## Finding the strain along [100] under uniaxial stress that gives TaW (Amm2) a target density

Using EAM in LAMMPS 22 Jul 2025, we looked for the strain along [100] under uniaxial stress at which the density of TaW (Amm2) equals 17.962 g/cm³ to within 0.010 g/cm³. Only the settings -2.4, -1.2, 0, +1.2 and +2.4 % are available for runs, so the search is limited to these.

Starting from 0 %, the result is 18.037 g/cm³. Our current value is too high. Physics points the way here: stretching a crystal usually lowers its density. Following that, we moved to +2.4 % and obtained 17.900 g/cm³. A straight line through the last two runs reaches the target at about +1.3 %. The nearest available setting is +1.2 %, and it gives 17.967 g/cm³. With that, the result sits within the tolerance of the target, and the search closes after three runs.